Strain along [11-20] under uniaxial stress as a control on the transverse strain of GaInSeS (R3m)

Calculations with MACE-MPA-0+D3(BJ) in MACE serve to locate the strain along [11-20] under uniaxial stress at which GaInSeS (R3m) reaches a transverse strain of -0.3 %, within 0.1 %. Runs are possible at -3, -1.5, +1.5 and +3 % only, so the answer has to be one of these settings.

The search begins at -3 %, with a result of 0.6 %. The value so far is too high. Since a crystal that is stretched in one direction usually shrinks across it, the next setting is +1.5 %, which gives -0.3 %. This is within the tolerance, and the search ends after two runs.